The goal is a mean nearest-neighbour distance of 2.128 Å, with a tolerance of 0.040 Å. We go through 14 crystals that contain tin one at a time and calculate the mean nearest-neighbour distance with PET-OMat-S in UPET.

Below, each candidate appears with its known mean atomic mass.

| candidate | structure | mean atomic mass (u) |
|---|---|---|
| ZrSn3O8 | P2 | 47.9 |
| Mg2Sn | antifluorite | 55.8 |
| LaNi2GeSn | I4mm | 89.5 |
| Mo3Ge5Sn2 | I-4m2 | 88.8 |
| Si4Ge7Sn3 | R3m | 69.8 |
| Sn2Pb3Se5 | C2/m | 125.4 |
| Sn8Te4SeS3 | R-3m | 102.2 |
| BaTi2SnO6 | P4/mmm | 44.8 |
| LaPdSn | P-62m | 121.3 |
| Ti2SnPb3O9 | Pmm2 | 65.3 |
| MgCu2SnTe4 | I-4 | 97.6 |
| CdSn3Te4 | Pm-3m | 122.4 |
| Cu2SnS3 | Cc | 57.0 |
| WSnSe5 | I4mm | 99.6 |

Earlier results for crystals that contain tin show that those with a higher mean atomic mass mostly have a larger mean nearest-neighbour distance. This guides the choice of the next candidate. We start with MgCu2SnTe4, which gives 2.655 Å. This is too high, so the next candidate has a lower mean atomic mass: Mg2Sn, at 55.8 u. It gives 2.947 Å. The value for Mg2Sn departs from the target instead of approaching it, so the mean atomic mass alone does not guide the search reliably. Further candidates follow. Since the value is too high, the next choice is BaTi2SnO6, with a lower mean atomic mass of 44.8 u. The calculation returns 2.149 Å. This meets the target of 2.128 Å, and the search stops after three runs.